The aim is to find the share of N replaced by B for which TaNbN2 (Imm2) has a lattice parameter a of 2.9433 Å, with a tolerance of 0.0030 Å. Each run is a calculation with r2SCAN in the unnamed plane-wave code. Results can be looked up for the settings 0, 5, 12.5 and 25 %, but not for any intermediate setting.

A first calculation at 25 % yields 2.9956 Å. With the first run at the edge of the range and its value too high, there is just one direction left. We continue with 12.5 % and obtain 2.9706 Å. The last step went the right way but not far enough, so the next run is at 0 %, further on. It gives 2.9446 Å. That is close enough to the target of 2.9433 Å, and the search ends after three runs.

Here are all the runs from this section, in the order they were made.

| share replaced (%) | a (Å) |
|---|---|
| 25 | 2.9956 |
| 12.5 | 2.9706 |
| 0 | 2.9446 |